# Search for the strain along [010] under uniaxial stress that gives As2Se3 (C2/m) a target transverse strain

The question is at which strain along [010] under uniaxial stress the transverse strain of As2Se3 (C2/m) reaches 0.33 %, within 0.07 %. Calculations with rev-vdW-DF2 in VASP 6.6.1 answer it. Runs are possible only at the following settings: -2, -1, +1 and +2 %.

The first run is made at +2 %. It gives -0.71 %. Status: the value is too low. Known relation: a crystal that is stretched in one direction usually shrinks across it. Next setting: -1 %. Result: 0.35 %.

This value is within the tolerance around the target of 0.33 %. The search is complete after two runs. The exact target of 0.33 % corresponds to about -0.94 %. This follows from interpolation between runs.